A target formation energy among crystals that contain ruthenium

The task is to find, among 10 crystals that contain ruthenium, a crystal with a formation energy of −0.17 eV/atom, to within 0.03 eV/atom. Each candidate is calculated separately with PBEsol in VASP. Previous calculations provide the mean nearest-neighbour distance of each candidate. The table lists them.

| candidate | structure | mean nearest-neighbour distance (Å) |
|---|---|---|
| CoRu7 | P4/mmm | 2.61 |
| TaCo3Ru3W | P4mm | 2.58 |
| NiRuSi2 | Pmc2_1 | 2.33 |
| Co2RhRu | P4/mmm | 2.54 |
| Ru3Si | Fm-3m | 2.58 |
| Ni2Ir3RuSi3 | P3m1 | 2.35 |
| Ni2PdPtRu2Si3 | Amm2 | 2.31 |
| NbRuN2 | I4_1/amd | 2.14 |
| AgRu | CsCl type | 2.69 |
| NiRuSn8 | I-4c2 | 2.71 |

For crystals that contain ruthenium, earlier results link a larger mean nearest-neighbour distance to a higher formation energy in most cases. The choice of candidates follows this rule.

For CoRu7, the first candidate, the calculation gives 0.13 eV/atom.

Since the value is above the target, the next choice is Co2RhRu, whose mean nearest-neighbour distance is smaller at 2.54 Å. The result is 0.13 eV/atom.

The result exceeds the target. We pick a crystal with a smaller mean nearest-neighbour distance, NiRuSi2 at 2.33 Å, and obtain −0.64 eV/atom.

The value is too low. Ni2Ir3RuSi3, with a larger mean nearest-neighbour distance of 2.35 Å, comes next and gives −0.20 eV/atom.

This crystal meets the target of −0.17 eV/atom, and the search stops here.